Finding the right pressure for a chosen volume per atom in Ni3Pd3Si2Ge (P-6)

For Ni3Pd3Si2Ge (P-6), the aim is a volume per atom of 12.393 Å³, within 0.050 Å³. The question is what pressure gets there, and SevenNet-l3i5 calculations in SevenNet answer it. Here the choice is restricted: a run can be set up at 0, 4, 8, 12 and 16 GPa, but nowhere else.

A first calculation is made at 8 GPa. It returns 12.592 Å³.

The result so far is too high, and physics points the way: pressure lowers the volume per atom. Moving accordingly to 16 GPa gives 12.180 Å³.

By a linear estimate from the last two runs, the target lies near 11.9 GPa. The run at 12 GPa, the nearest setting available, gives 12.376 Å³.

That meets the target within the tolerance, so no further runs are needed.